The aim is to find the biaxial strain in the (001) plane at which the minimum direct gap of Li4NF (I4_1/a) reaches 2.303 eV, within 0.010 eV. This is determined by calculations with PBEsol in Quantum ESPRESSO. Calculations can be carried out only at the following settings: -2.4, -1.2, 0, +1.2 and +2.4 %.

The first run, at +2.4 %, gives 2.248 eV.

The value from the first run was too low, and that run already used an extreme setting. So the search can only go one way. +1.2 % comes next and gives 2.308 eV.

As this is within the tolerance of the target value, no further runs were made. The search required two runs.

An interpolation between the runs gives about +1.30 % for exactly 2.303 eV.